The question is which of 14 point defects in crystals that contain magnesium has a maximum gap near the Fermi level of 2.438 eV, within 0.100 eV. It is answered by calculating the maximum gap near the Fermi level of the candidates one by one, with PBEsol in the unnamed plane-wave code.

The table below gives the change in volume per atom for each candidate, as obtained in earlier calculations.

```
candidate     crystal structure                      defect  change in volume (%)
MgSiP2                    I-42d  Ag-doped, cell of 40 atoms                  -0.7
Mg2InSbN4                Pmn2_1  Ga-doped, cell of 64 atoms                   0.1
MgSiO3                     C2/c                    12.5% Sb                   3.8
MgSe                zinc blende  Ni-doped, cell of 54 atoms                  -1.0
Mg4NiO5                    C2/m  Fe-doped, cell of 50 atoms                   0.5
Mg5ZnO6                    Amm2  Na-doped, cell of 48 atoms                   0.8
RbMgF3         cubic perovskite                      25% Sr                   3.5
MgCdSeS                    P3m1  In-doped, cell of 36 atoms                   1.1
MgMn4O6                     P-1  Cr-doped, cell of 33 atoms                  -1.8
Mg2BiAsO6                  Cmcm  Cl-doped, cell of 40 atoms                   3.2
Mg2CdSe3                     Cc   P-doped, cell of 36 atoms                  -0.3
Mg3Zn2O5                 I4/mmm  In-doped, cell of 50 atoms                   2.7
Mg2Cd3Te3Se2                 Cm  Bi-doped, cell of 30 atoms                   0.3
MgZnO2                     R-3m  Bi-doped, cell of 32 atoms                   6.5
```

For point defects in crystals that contain magnesium, the change in volume per atom and the maximum gap near the Fermi level have mostly risen together in earlier results: a larger change in volume per atom went with a larger maximum gap near the Fermi level. The next candidate is chosen on this basis.

The search is started with Ni-doped MgSe. Its maximum gap near the Fermi level comes out as 1.300 eV. A larger change in volume per atom should bring the value up, so Na-doped Mg5ZnO6 is chosen, with 0.8 %. Its result is 2.444 eV. The crystal that was sought has thus been found.